Which of 15 crystals that contain nickel has a density of 10.4 g/cm³, within 0.4 g/cm³? To find out, we calculate the density with PET-OMat-S in UPET, one candidate at a time.

For each candidate we already know the mean atomic mass, as the following table shows.

```
candidate	structure	mean atomic mass (u)
NiPd3Si8	Pm-3m	50
Ni2PdRuSi8	P4/mmm	46
Ni3Pd3Sn2	Pmm2	92
NiPtRu2	P3m1	114
Ti7NiSi8	Pm	39
In2NiCu2Pd	P-6m2	87
AlNiCu3	R3m	55
FeNiSiGe	P2_1	54
LaNiBi	half-Heusler	136
Co3Ni2	P-3m1	59
Al6NiCu	P-6m2	36
CrNiAs	Pmm2	62
CoNi2Pd2	I4mm	78
MnCr2Ni2Pt3	Cmmm	108
Ni2RuPb	Heusler	106
```

To choose among the candidates, we relied on a trend seen in earlier results for crystals that contain nickel: a higher mean atomic mass mostly goes with a higher density.

We begin the search with NiPd3Si8 and obtain a density of 5.4 g/cm³. That lies below the target, so we move to Ni2RuPb, which has a higher mean atomic mass of 106 u. The calculation gives 12.1 g/cm³. A straight line through the last two results puts the target at a mean atomic mass of about 92 u. Of the candidates left, Ni3Pd3Sn2 comes nearest, with 92 u, and it gives 10.2 g/cm³. This crystal fulfils the target of 10.4 g/cm³. It is the one we were looking for, found after three runs.